Which of 10 crystals that contain magnesium has a bulk modulus of 49 GPa, within 2 GPa? The bulk modulus is calculated for one candidate at a time with PET-MAD-S 1.6 in UPET 0.3.1. The table lists the formation energy of every candidate, taken from earlier calculations.

| candidate | structure | formation energy (eV/atom) |
|---|---|---|
| CaLiMg2 | P4/mmm | -0.05 |
| MgSiAs2 | Pna2_1 | -0.41 |
| Mg2Zn2TeSeS2 | P1 | -1.14 |
| MgAg | CsCl type | -0.22 |
| K2Mg2SbP | P4mm | -0.77 |
| Mg2CdBi2 | P-3m1 | -0.16 |
| KMgF3 | cubic perovskite | -3.60 |
| Y2MgGeS6 | P-6m2 | -1.46 |
| BaYMg4 | P-6m2 | -0.08 |
| MgZn3Se4 | P-43m | -1.01 |

Among crystals that contain magnesium, a higher formation energy mostly goes with a lower bulk modulus, according to earlier results. The search uses this.

Starting with MgAg gives a bulk modulus of 65 GPa.

To bring the value down, CaLiMg2 is taken next, with a higher formation energy of -0.05 eV/atom. It gives 24 GPa.

The result falls short of the target. Next is a crystal with a lower formation energy, Mg2CdBi2 (-0.16 eV/atom), which gives 42 GPa.

Outcome: none. Interval for the formation energy, from the results and the search rule: -0.22 eV/atom to -0.16 eV/atom. Untried candidates in that interval: none. Closest result: Mg2CdBi2, 42 GPa.